Target: a Fermi velocity of 5.5 ×10⁵ m/s, within 0.1 ×10⁵ m/s, among 10 crystals of space group P-6m2. Candidates are computed one by one using PBE in CP2K. Earlier calculations give the mean nearest-neighbour distance of each candidate:

```
candidate  mean nearest-neighbour distance (Å)
V2SeS                                     2.42
TaVB2                                     2.16
TiAlW                                     2.64
Ta2SeS                                    2.54
Nb2SeS                                    2.56
ZrNbN2                                    2.24
SrInP                                     2.97
TiCrN2                                    1.96
TaMoN2                                    2.20
ZrWC2                                     2.24
```

The choice is guided by earlier results for crystals of space group P-6m2: where the mean nearest-neighbour distance is larger, the Fermi velocity is mostly higher.

We start with TaVB2, which gives 4.1 ×10⁵ m/s. Since the value is too low, we pick Ta2SeS with its larger mean nearest-neighbour distance (2.54 Å) and obtain 5.2 ×10⁵ m/s. From a straight line through the last two points, the mean nearest-neighbour distance should be near 2.64 Å. We choose TiAlW, with 2.64 Å, and obtain 5.0 ×10⁵ m/s. With TiAlW, the value went the wrong way, which shows that the mean nearest-neighbour distance is not the only factor. We go on. Since the value is too low, we pick SrInP with its larger mean nearest-neighbour distance (2.97 Å) and obtain 5.5 ×10⁵ m/s. That is within tolerance. This crystal is the one looked for, and the search ends.